**Adjusting biaxial strain in the (001) plane to reach a target strain normal to the plane in CdO (zinc blende)**

To find the biaxial strain in the (001) plane that gives CdO (zinc blende) a strain normal to the plane of −1.16 % (within 0.30 %), we ran a series of PBEsol calculations in VASP 6.6.1. Keep in mind that the calculations are available at -1.5, -0.75, +0.75 and +1.5 % and at no other settings.

Starting at +1.5 %, we obtain −2.74 %.

The current value is too low, and a crystal that is stretched in a plane usually gets thinner across it. This points to +0.75 % as the next setting. The run gives −1.36 %.

This falls inside the tolerance, so no further runs are needed. In total the search took two runs.